This part of the data set looks for a crystal among 14 crystals that contain niobium whose volume per atom is 16.8 Å³, to within 0.3 Å³. Candidates are calculated one after the other with PBEsol in GPAW.

Before any calculation of the target property, the mean atomic mass of every candidate was already available, as listed below.

```
candidate         structure  mean atomic mass (u)
NbCoSn         half-Heusler                 90.18
Ba3SrNb2O9         P6_3/mmc                 55.29
TaNbGe                 P3m1                115.50
Nb3W3C5                  Cm                 80.94
Ti2TaNbAl8Ni4          Fmm2                 51.26
Sr2NbSbTe6            P-3m1                115.55
MgNb6In                Pm-3                 87.07
Ta3NbO10                 Cm                 56.84
TaNbC                  P3m1                 95.29
Ta2NbSi3Ge3              C2                 84.11
NbN                   P-62m                 53.46
NbCrN2               P4/mmm                 43.23
KNaTaNbO6               R3m                 43.19
NbCoNiRu               Pmmm                 77.90
```

Since earlier results for crystals that contain niobium show that those with a higher mean atomic mass mostly also have a larger volume per atom, the mean atomic mass served as a guide in choosing the next candidate.

1. The search starts with Ta2NbSi3Ge3, whose volume per atom comes out at 15.1 Å³.
2. Since the value lies below the target, the search moves to a higher mean atomic mass and takes NbCoSn (90.18 u), which yields 17.0 Å³.

That result matches the target of 16.8 Å³, so this crystal is the one that was sought.